### Screening of crystals that contain gold for a target density

The 11 candidates are crystals that contain gold, and the aim is a density of 8.44 g/cm³ within 0.30 g/cm³. Calculations use PBEsol in VASP, one candidate per run.

Each candidate's mean atomic mass is known from the start. The values are as follows.

| candidate | structure | mean atomic mass (u) |
|---|---|---|
| InAu2N | P4/mmm | 131 |
| Au2PdSn | P-6m2 | 155 |
| In5AgAu6 | P3m1 | 155 |
| VAuGeC | R3m | 83 |
| FeAu3 | C2/m | 162 |
| NiAuSn | I4/mmm | 125 |
| Au2Ge | P6_3/mmc | 156 |
| Cs2ScAuCl6 | P-3m1 | 72 |
| AgAu2Sb | P-6m2 | 156 |
| CdAu2SiTe4 | I-42m | 131 |
| Ag2AuPd | Pmm2 | 130 |

Among crystals that contain gold, a higher mean atomic mass has mostly gone with a higher density in earlier results. The choice is guided by this.

1. The first candidate is AgAu2Sb, with a density of 12.20 g/cm³.
2. The value lies above the target. A lower mean atomic mass is therefore sought, and NiAuSn, at 125 u, gives 12.22 g/cm³.
3. Contrary to the rule of thumb, the value for NiAuSn lies further from the target. Evidently more than the mean atomic mass matters. The search proceeds. To bring the result down, VAuGeC is calculated next, with a lower mean atomic mass of 83 u. It gives 8.39 g/cm³.

This crystal is the one sought, and the search ends.